The question addressed here is which of 13 crystals of the NiAs type has a minimum optical phonon frequency of 138.44 cm⁻¹, within 3.00 cm⁻¹. The minimum optical phonon frequency is calculated for one candidate at a time with PBEsol in VASP.

Previous calculations have established the mean nearest-neighbour distance of each candidate, and these values are summarized in the table.

```
candidate  mean nearest-neighbour distance (Å)
CdS                                       2.72
CoAs                                      2.38
NiTe                                      2.61
FeSb                                      2.53
FePd                                      2.64
RhBi                                      2.76
ZnSe                                      2.65
CdSe                                      2.83
TaS                                       2.50
CoSe                                      2.42
PtSb                                      2.75
CoTe                                      2.58
SrO                                       2.56
```

Earlier results for crystals of the NiAs type show that those with a larger mean nearest-neighbour distance mostly have a lower minimum optical phonon frequency, and this tendency guides the choice of candidates.

The first calculation concerns PtSb and yields a minimum optical phonon frequency of 53.17 cm⁻¹. Since the value falls short of the target, the search turns to a crystal with a smaller mean nearest-neighbour distance, namely CoSe (2.42 Å). The result is 99.77 cm⁻¹. This result is too low, so a crystal with a smaller mean nearest-neighbour distance is taken next: CoAs, whose mean nearest-neighbour distance is 2.38 Å. It gives 137.83 cm⁻¹. This crystal thus satisfies the condition of the search, which ends here.